Among 12 crystals that contain aluminium, we search for one with a Debye temperature of 634.11 K within 20.00 K. Candidates are computed one by one using PBEsol in VASP. The mean atomic mass of each candidate is already known and listed below.

```
candidate,mean atomic mass (u)
Y2ScAlN4 (R3m),38.22
Al3NiCu (P-3m1),40.64
AlIn3P4 (P3m1),61.92
AlCu2Ag2 (I4mm),73.96
Al8As7P (Pmm2),48.21
HfAlCu (half-Heusler),89.67
ZnAlGaSiAs4 (I-4),61.23
Ca2AlSbO6 (Fm-3m),32.49
AlIn4As5 (I-4m2),86.09
MgZrAlIr (F-43m),83.68
AlFe (CsCl type),41.41
Mg2AlAgTe4 (I-42m),86.73
```

The choice of candidates relies on a trend from earlier results for crystals that contain aluminium: a higher mean atomic mass mostly goes with a lower Debye temperature.

For HfAlCu, the first candidate, the calculated Debye temperature is 355.42 K. A lower mean atomic mass is needed, and Al8As7P (48.21 u) is calculated next, returning 394.98 K. Since the value is too low, Ca2AlSbO6 is tried next, having a lower mean atomic mass of 32.49 u. It yields 697.32 K. A straight line through the last two results puts the target at a mean atomic mass of about 35.78 u. Closest among those left is Y2ScAlN4 (38.22 u), which gives 669.98 K. Linear estimation from the latest pair suggests a mean atomic mass near 45.74 u, so AlFe (41.41 u) is next, yielding 628.91 K. The result matches the target of 634.11 K, so this crystal is the one sought.